This section searches for the share of S replaced by Sb that gives PtS2 (CdI2 type) a distance to the site's neighbours of 2.6625 Å, within 0.0004 Å, using rVV10 in the unnamed plane-wave code. The workflow can run calculations only at 0, 2.78, 5.56 and 8.33 %.

We start at 0 % and obtain 2.4335 Å. The first run used the setting at one end of the available range, and its result was too low. That leaves only the settings on one side, so the workflow moves on to 2.78 %, which gives 2.6613 Å. We moved in the right direction but are not there yet. Going further, to 5.56 %, gives 2.6617 Å. Still short of the target after a step in the right direction, we go on to 8.33 %. The result is 2.6627 Å. That is close enough to 2.6625 Å to fall within the tolerance, and the search stops after four runs.